Our goal here is a volume per atom of 14.068 Å³ for BaSn2PbO6 (Pmm2), within 0.070 Å³. We vary the pressure and calculate each setting with PBE in Quantum ESPRESSO. We can only run calculations at 0, 4, 8 and 16 GPa, so those are the settings we have to work with.

The first run, at 0 GPa, gives 14.516 Å³.

Right now we are too high. Here the physics helps: pressure lowers the volume per atom. That points us to 4 GPa, which gives 14.088 Å³. That falls inside the tolerance around the target, and we are done after two runs.